This search looks for the share of Cl replaced by F that gives V2Br3Cl3 (single layer) a mean nearest-neighbour distance of 2.4235 Å. The tolerance is 0.0100 Å. Each run uses r2SCAN+rVV10 in the unnamed code. The search is limited to 0, 33.3, 66.7 and 100 %. Runs cannot be made at any other setting.

A first calculation at 33.3 % gives 2.2616 Å. The value is too low. With only one run, the right direction is unclear. The second run, at 100 %, gives 2.1849 Å. The last step widened the gap. Reversing to 0 % gives 2.4301 Å. This lies within the tolerance. The search took three runs. Interpolated between the runs, the value would be exactly 2.4235 Å at about 1.3 %.

The table lists all runs described above. They appear in the order they were made.

```
share replaced (%)  mean nearest-neighbour distance (Å)
33.3                                             2.2616
100                                              2.1849
0                                                2.4301
```